This search determined the pressure at which the effective hole mass of H2C4SN (P2_1/c) equalled 1.64 mₑ within 0.04 mₑ, using HSE06+D3(BJ) in VASP 6.6.1. The geometries used here came from an earlier relaxation with r2SCAN+D3(BJ). The available settings were limited to 0, 2, 4 and 6 GPa, and no runs were made at other values.

The first run, at 0 GPa, gave 2.33 mₑ.

The value from the first run was too high, and that run had already used a setting at the limit of the range. This left settings on one side only. The run with 4 GPa gave 1.63 mₑ.

This was within the tolerance, and the search ended.